For InSe (single layer), the question was which strain along a shortest lattice vector under uniaxial stress would bring the minimum direct gap to 1.94 eV, within 0.01 eV. Runs with r2SCAN in GPAW were made to settle it. Only -0.8, 0, +0.8 and +1.6 % were open to calculation, so the answer had to be chosen from among these values.

We began at 0 % and obtained 2.05 eV. Too high, but one run alone did not reveal which way to move. A run at +1.6 % followed and gave 1.94 eV. This was within the tolerance of the target, and the search ended after two runs.